**Strain along [001] under uniaxial stress as a means of setting the volume per atom of RuO2 (rutile)**

The aim is to determine the strain along [001] under uniaxial stress for which RuO2 (rutile) attains a volume per atom of 10.528 Å³, within a tolerance of 0.004 Å³. The calculations are carried out in tblite with GFN1-xTB. Calculations are available only at the following settings: -1, -0.5, 0, +0.5 and +1 %.

At 0 %, the initial calculation yields 10.550 Å³. So far the result is too high. It is known that stretching a crystal usually gives it more volume. The search therefore moves to -1 %, which yields 10.509 Å³.

From the last two runs, a linear estimate puts the target at about -0.54 %. Of the settings available, -0.5 % lies closest, and there the result is 10.528 Å³. This is close enough to the target of 10.528 Å³ to satisfy the tolerance. The search therefore ends, having required three runs.

The runs described above are listed below in the order in which they were carried out.

| strain (%) | volume per atom (Å³) |
|---|---|
| 0 | 10.550 |
| -1 | 10.509 |
| -0.5 | 10.528 |